## Volume per atom of HfTe2 (rutile) as a function of biaxial strain in the plane normal to [001]

Target: volume per atom of HfTe2 (rutile) equal to 30.74 Å³ (tolerance 0.20 Å³). Varied: biaxial strain in the plane normal to [001]. Method: PBEsol, the unnamed code. The data set contains runs at -3.34, 0, +1.14, +1.19 and +1.83 % and at no other settings.

The first run, at 0 %, gives 31.19 Å³.

−3.34 % is chosen next. The value so far is too high, and stretching a crystal usually gives it more volume. The run with −3.34 % gives 30.41 Å³. The target 30.74 Å³ is bracketed but not met. The results for −3.34 % and 0 %, two neighbouring settings, both miss the tolerance. −3.34 % is the closer of the two, with 30.41 Å³. A linear fit through both results meets 30.74 Å³ at about −1.927 %.